# Finding the biaxial strain in the (0001) plane at which Ge3N4 (P6_3/m) reaches a target band gap

The goal is a band gap of 1.91 eV for Ge3N4 (P6_3/m), within 0.03 eV, by adjusting the biaxial strain in the (0001) plane. The runs below were done with PBE in VASP. Of all the settings one might want, only -1, 0, +1 and +2 % can actually be computed.

A first run at +1 % comes out at 1.49 eV. Too low so far. To see which way the value moves, a second run at +2 % is needed, and it gives 1.24 eV. From a straight line through the two most recent results, the target should be at about −0.7 %. The run at −1 %, as close as possible to that, gives 1.91 eV. That falls within the tolerance around the target, which ends the search.

To keep track, this table collects each run mentioned above in chronological order.

```
strain (%)  band gap (eV)
1                    1.49
2                    1.24
−1                   1.91
```